Matching a wanted linear thermal expansion coefficient at 300 K within crystals of space group Pm-3m

We search 13 crystals of space group Pm-3m for a linear thermal expansion coefficient at 300 K of 40 ×10⁻⁶/K, within 1 ×10⁻⁶/K, calculating one candidate at a time with PET-OMAD-S in UPET.

Known from earlier work, the bulk modulus of each candidate is shown below.

```json
[
  {"candidate": "Sc3GaO", "bulk modulus (GPa)": 106.67},
  {"candidate": "Ca3CdO4", "bulk modulus (GPa)": 115.35},
  {"candidate": "Sc3AlO", "bulk modulus (GPa)": 97.46},
  {"candidate": "Ti3InN4", "bulk modulus (GPa)": 249.56},
  {"candidate": "Na4BrCl3", "bulk modulus (GPa)": 24.28},
  {"candidate": "Lu3InN", "bulk modulus (GPa)": 96.56},
  {"candidate": "Rb4I3Br", "bulk modulus (GPa)": 10.44},
  {"candidate": "Ti4C3N", "bulk modulus (GPa)": 262.43},
  {"candidate": "Sc4BiSb3", "bulk modulus (GPa)": 66.68},
  {"candidate": "Sc4As3P", "bulk modulus (GPa)": 92.87},
  {"candidate": "Mg8Ge3Sn", "bulk modulus (GPa)": 47.31},
  {"candidate": "Sr4TeSe3", "bulk modulus (GPa)": 45.59},
  {"candidate": "Sc3InO", "bulk modulus (GPa)": 100.42}
]
```

Previous work on crystals of space group Pm-3m shows that their bulk moduli and linear thermal expansion coefficients at 300 K mostly move in opposite directions, which guides the selection.

Starting with Sr4TeSe3, we obtain a linear thermal expansion coefficient at 300 K of 15 ×10⁻⁶/K. Too low. The next candidate should have a lower bulk modulus, so we take Rb4I3Br (10.44 GPa). Its result is 53 ×10⁻⁶/K. A straight line through the last two results puts the target at a bulk modulus of about 22.46 GPa. Of the remaining candidates, Na4BrCl3 comes nearest, with 24.28 GPa, and it gives 41 ×10⁻⁶/K. Its value matches the target of 40 ×10⁻⁶/K within the tolerance, so this is the crystal the search looked for.